Selecting from crystals that contain hafnium by effective electron mass

Target effective electron mass 1.394 mₑ, tolerance 0.020 mₑ, among 10 crystals that contain hafnium. Calculations one candidate at a time, SCAN in VASP 6.6.1. The crystal structures were relaxed beforehand with r2SCAN. Minimum direct gap of each candidate, from earlier calculations:

| candidate | minimum direct gap (eV) |
|---|---|
| Sr3Hf2SnO9 (P4/mmm) | 4.04 |
| Ba3HfTi2O9 (Amm2) | 3.32 |
| Hf2SiGeO8 (I-4) | 5.27 |
| HfSiGe2O8 (C2/m) | 3.02 |
| ZrHfSi2O8 (Amm2) | 3.75 |
| HfGeO4 (R-3m) | 5.00 |
| ZrHf3O8 (P-4m2) | 4.93 |
| Ba3Zr2HfO9 (P4/mmm) | 3.99 |
| Hf3GeO8 (P312) | 5.06 |
| Ca3HfGeO7 (I4mm) | 3.95 |

The choice of candidate relies on earlier results for crystals that contain hafnium, in which a larger minimum direct gap mostly came with a larger effective electron mass.

For ZrHf3O8, calculated first, the result is 1.015 mₑ.

Being below the target, this result points to a crystal with a larger minimum direct gap. Hf2SiGeO8, whose minimum direct gap is 5.27 eV, gives 1.393 mₑ.

That matches the target within tolerance. The search ends with this crystal.